We screen 12 elemental crystals for a Fermi velocity of 4.469 ×10⁵ m/s, allowing 0.400 ×10⁵ m/s, with sequential rVV10 calculations in VASP.

The following table collects the volume per atom of each candidate as obtained in earlier calculations.

| candidate | structure | volume per atom (Å³) |
|---|---|---|
| Pd | fcc | 15.8 |
| Ir | fcc | 15.1 |
| Ag | hcp | 18.2 |
| Fe | fcc | 10.7 |
| Ag | fcc | 18.1 |
| Mo | bcc | 16.2 |
| Na | bcc | 34.7 |
| Ta | P6/mmm | 19.1 |
| K | bcc | 67.8 |
| Ni | fcc | 11.1 |
| Ti | P6/mmm | 17.2 |
| Re | fcc | 15.4 |

For elemental crystals, a larger volume per atom mostly goes with a higher Fermi velocity in earlier results. We use this trend to choose the next candidate.

1. Pd comes first, with a calculated Fermi velocity of 2.689 ×10⁵ m/s.
2. The result lies below the target, which points to Ta with its larger volume per atom of 19.1 Å³. It yields 4.450 ×10⁵ m/s.

This makes it the crystal sought, and the search stops here.